The task is to pick from 10 films that contain silicon the one whose ionisation energy comes within 0.1 eV of 3.8 eV. Calculations with HSE06 in VASP 6.6.1 are run for one candidate at a time. The calculations were done on structures relaxed beforehand with a separate method, r2SCAN.

From earlier calculations we have the band gap for each candidate. These values are shown below.

| candidate | crystal structure | film | band gap (eV) |
|---|---|---|---|
| BSi2As(110) | I-42d | 3.6 Å | 0.7 |
| CuSiAsS(11-20) | R3m | 7.5 Å | 1.3 |
| Cu2SiSe3(010) | Cc | 11.6 Å | 1.1 |
| Si2GeN4(010) | P2_1/m | 7.4 Å | 2.3 |
| TiSiC2(11-20) | P3m1 | 4.9 Å | 1.2 |
| CrSi2(0001) | P6_422 | 10.5 Å | 0.5 |
| HfSiO4(100) | P-42_1m | 4.5 Å | 6.8 |
| CuSi2N3(110) | Cmc2_1 | 4.7 Å | 4.2 |
| SiC(10-10) | wurtzite | 10.7 Å, H-capped | 3.7 |
| Mg2Si(311) | antifluorite | 11.4 Å | 0.4 |

For films that contain silicon, earlier results indicate that band gap and ionisation energy mostly rise together: those with a larger band gap tend to have a higher ionisation energy. We let this steer the search.

First we calculate CuSiAsS(11-20) and obtain an ionisation energy of 5.8 eV.

Since the result is too high, we choose Mg2Si(311), whose band gap of 0.4 eV is smaller. The calculation gives 3.8 eV.

With this result the search ends, since the crystal matches the target of 3.8 eV.